This section determines the shear strain between [110] and [001] required for CaFe2As2 (I4/mmm) to reach a mean nearest-neighbour distance of 2.445 Å within 0.002 Å. All runs were performed in GPAW 26.7.0 at the PBEsol level. Only the settings 0, +2.25, +4.5 and +6.75 % can be used for the runs.

At 0 %, the first calculation yielded 2.456 Å. A value that was too high was obtained with the first run, which used an extreme setting. Settings on one side only are left to be tried. +4.5 % was run next and yielded 2.434 Å. From a straight line through the last two points, the target is expected at approximately +2.3 %, so the nearest available setting, +2.25 %, was used next, giving 2.445 Å. The required value of 2.445 Å is reproduced within the tolerance. No further settings were tried.